The question was at which share of K replaced by Rb the Young's modulus of KF (rock salt) reached 43.34 GPa, within 0.40 GPa. It was answered with PBEsol calculations in VASP 6.6.1. Runs were available for 0, 25, 50, 75 and 100 %, and only for these.

The run at 75 % came first and yielded 39.19 GPa. Too low so far. The direction could not be told from one run, so a run at 100 % was added, which gave 37.71 GPa.

Taking a straight line through the previous two runs, the target lay at about 5 %. 0 % was the nearest setting available and gave 46.37 GPa. A straight line through the last two runs reached the target at about 35 %. The nearest available setting was 25 %, which gave 43.35 GPa. The search ended here, since the result was within the tolerance.